Matching a wanted effective hole mass within crystals that contain germanium

This search runs through 8 crystals that contain germanium one by one. It stops at an effective hole mass of 2.042 mₑ, within 0.050 mₑ. All calculations use PBE in GPAW. The band gap of every candidate is known from earlier calculations. It is listed below.

| candidate | structure | band gap (eV) |
|---|---|---|
| ZnGeO2 | Pmn2_1 | 1.8 |
| Hf2SiGeO8 | P-1 | 2.7 |
| Ge3Sn3N8 | C2 | 0.4 |
| GeSnO3 | C2/c | 1.3 |
| Si11Ge | Pmm2 | 0.6 |
| GeSeS | I2_12_12_1 | 1.8 |
| ZrGeO4 | Pmn2_1 | 1.8 |
| Hf5GeN8 | R-3m | 0.6 |

The choice is guided by earlier results for crystals that contain germanium. There, a larger band gap usually means a larger effective hole mass.

Hf5GeN8 is calculated first. It gives 0.630 mₑ. This undershoots. The search turns to ZnGeO2, whose band gap is larger at 1.8 eV. The result is 1.298 mₑ. The result is too low. Next is Hf2SiGeO8, with a larger band gap (2.7 eV). It gives 2.077 mₑ. This is the crystal that was looked for. The search took three runs.